Calculations with PBE, run in GPAW, were set up to find the pressure at which the lattice parameter b of TaNbSe3 (P2_1/m) reached 3.3550 Å, give or take 0.0040 Å. Only a fixed set of settings was available for the simulations: 0, 2, 4 and 6 GPa.

Starting at 0 GPa, the calculation returned 3.4341 Å.

With the current value too high, the search drew on a basic fact: pressure usually shortens the lattice parameters. Following it, the next run was made at 2 GPa and gave 3.4051 Å.

A straight line through the last two runs reached the target at about 5.5 GPa. The nearest available setting was 6 GPa, which gave 3.3560 Å.

The search stopped at 6 GPa, where the value of 3.3560 Å met the target. It had taken three runs.